This section identifies a crystal among 10 crystals of space group Pmn2_1 whose minimum direct gap equals 4.2 eV within 0.2 eV. Each candidate is calculated in turn with PBE in VASP. The table below gives the mean nearest-neighbour distance of every candidate from earlier calculations.

\begin{tabular}{lr}
\hline
candidate & mean nearest-neighbour distance (Å) \\
\hline
CaMgF4 & 2.1180 \\
Zn6TeCN2 & 1.9789 \\
ZrGeO4 & 1.9621 \\
LuHO2 & 1.4713 \\
Li3BiO4 & 1.9867 \\
Li3PO4 & 1.7041 \\
SnSiO4 & 1.8750 \\
RuTeSe & 2.5513 \\
In2PCl & 2.6113 \\
OsTeSe & 2.5573 \\
\hline
\end{tabular}

The choice of candidates follows a trend seen in earlier results for crystals of space group Pmn2_1. In these, a larger mean nearest-neighbour distance usually comes with a smaller minimum direct gap. We start with OsTeSe and obtain a minimum direct gap of 0.9 eV. A smaller mean nearest-neighbour distance should raise the result, so we calculate Li3BiO4, with 1.9867 Å, and find 1.4 eV. The result lies below the target, which points to LuHO2 with its smaller mean nearest-neighbour distance of 1.4713 Å. It yields 4.3 eV. This crystal fulfils the criterion, which concludes the search.